Using UPET with PET-OMAD-S, we search for the biaxial strain in the (11-20) plane that gives YZn3As2P (P-6m2) a mean nearest-neighbour distance of 2.412 Å, accepting any result within 0.002 Å of this value. Within the present set of calculations, the setting can take only the values 0, +0.75, +1.5 and +2.25 %, and values in between are not accessible.

The search opens with a run at 0 %, which gives 2.389 Å. As the current result is too low and stretching a crystal usually moves its atoms apart, the search continues on the side this indicates, with +0.75 %. That run gives 2.401 Å.

A straight line through the last two runs reaches the target at about +1.44 %. The nearest available setting is +1.5 %, and there the calculation gives 2.413 Å. The target of 2.412 Å is thus met within the tolerance, which concludes the search.